At which share of Te replaced by Se does the density of TaCu3Te4 (P-43m) reach 7.115 g/cm³, within 0.030 g/cm³? Calculations with PBEsol in CP2K 2026.2 answer this. The available settings are limited to 0, 25, 75 and 100 %.

The run at 75 % comes first and gives 6.631 g/cm³.

Too low, but the direction is not yet known, so the next run is at 100 %. It gives 6.434 g/cm³.

A straight line through the last two runs reaches the target at about 14 %. The nearest available setting, 25 %, gives 6.954 g/cm³.

By a straight line through the two latest values, the target lies at about 2 %. At 0 %, the nearest setting, the result is 7.122 g/cm³.

This is within the tolerance. The search ends after four runs.

Below, each run appears in the order in which it was made.

<table>
<tr><th>share replaced (%)</th><th>density (g/cm³)</th></tr>
<tr><td>75</td><td>6.631</td></tr>
<tr><td>100</td><td>6.434</td></tr>
<tr><td>25</td><td>6.954</td></tr>
<tr><td>0</td><td>7.122</td></tr>
</table>